For CdTe (zinc blende), the goal is a density of 5.82 g/cm³, with a tolerance of 0.01 g/cm³. The setting to vary is the biaxial strain in the (001) plane, and each run is an SCAN calculation in GPAW. The available runs cover -2.4, -1.2, 0, +1.2 and +2.4 % and nothing in between.

A first run at 0 % returns 5.77 g/cm³. The value so far is too low. Since stretching a crystal usually lowers its density, the next setting to try is -2.4 %, which gives 5.87 g/cm³. A straight line through the last two runs reaches the target at about -1.2 %. The nearest available setting is -1.2 %, which gives 5.82 g/cm³. With the target reached within the tolerance, no further runs are needed. In total the search took three runs.